**Searching among crystals that contain aluminium for a set value of mean nearest-neighbour distance**

The question is which of 14 crystals that contain aluminium has a mean nearest-neighbour distance of 2.110 Å, within 0.030 Å. The mean nearest-neighbour distance is calculated one candidate at a time with PBE+D4 in VASP 6.6.1.

The table below lists the mean atomic mass of each candidate, which is already known.

```
candidate	structure	mean atomic mass (u)
Al3InP4	P-43m	39.96
AlGa4SbAs4	Imm2	72.73
GaAl3N4	P-4m2	25.84
AlGa2As3	P3m1	65.20
AlSb	wurtzite	74.37
Al2SeS	P-6m2	41.25
Al2GaCu2	P3m1	50.16
AlBN2	P3m1	16.45
Li2ZnAl	Pmma	26.56
AlBP2	P-3m1	24.93
Al5CuS8	F-43m	32.50
AlGa2As3	Imm2	65.20
Al5InN6	P-3m1	27.81
AlBAs2	P-3m1	46.91
```

Among crystals that contain aluminium, a higher mean atomic mass mostly goes with a larger mean nearest-neighbour distance. The search uses this rule to choose the next candidate. First, AlGa2As3 (P3m1) is calculated. The result is 2.452 Å. The value is above the target. The next candidate needs a lower mean atomic mass. Al2SeS has 41.25 u and gives 2.381 Å. The result exceeds the target. So we choose AlBP2, whose mean atomic mass is lower at 24.93 u. Its result is 2.108 Å. This crystal meets the requirement. The search ends after three runs.